Using the unnamed code with r2SCAN+rVV10, we search for the share of Se replaced by S at which the volume per atom of InSe (R3m) equals 29.32 Å³, allowing 0.20 Å³. Runs can be performed at 0, 25, 50, 75 and 100 %, but not at any intermediate setting.

The first calculation, at 25 %, yields 28.66 Å³. Too low so far. To see which way to move, we add a run at 0 %, giving 29.45 Å³. That result meets the target of 29.32 Å³ within the tolerance, and we stop after two runs. An interpolation between runs places exactly 29.32 Å³ near 4.1 %.